Search over the biaxial strain in the (0001) plane for a desired maximum zone-centre phonon frequency without LO shift of Al2AsP (R3m)

This search looks for the biaxial strain in the (0001) plane that brings the maximum zone-centre phonon frequency without LO shift of Al2AsP (R3m) to 406.9 cm⁻¹, with a tolerance of 1.0 cm⁻¹, using PBE calculations run in CP2K. Only the settings -2.4, -1.2, 0, +1.2 and +2.4 % were available for the runs.

The initial setting is 0 %, and it gives 410.7 cm⁻¹.

This is too high, and a single run does not show which way to go. A second run at +2.4 % gives 404.4 cm⁻¹.

A straight line through the last two runs reaches the target at about +1.4 %. The nearest available setting is +1.2 %, which gives 407.2 cm⁻¹.

Since this matches the target of 406.9 cm⁻¹ within the tolerance, no further runs are needed.